# WSnO5 (Cc): finding the right pressure for a target lattice parameter a

This search looks for the pressure that brings the lattice parameter a of WSnO5 (Cc) to 13.041 Å (tolerance 0.010 Å). Calculations use PBEsol in VASP. The available settings are limited to 0, 2, 4 and 6 GPa, and the answer must be sought among these.

We started at 0 GPa and got 13.077 Å.

4 GPa is the next setting to try, since the current value is too high and pressure usually shortens the lattice parameters. It comes out at 12.960 Å.

Drawing a straight line through the last two points puts the target near 1.2 GPa. So next is 2 GPa: 13.014 Å.

So the available settings skip over the target: 0 GPa and 2 GPa are adjacent, their results straddle 13.041 Å, and both are outside the tolerance. Closest is 2 GPa at 13.014 Å. Linear interpolation between them suggests about 1.1 GPa.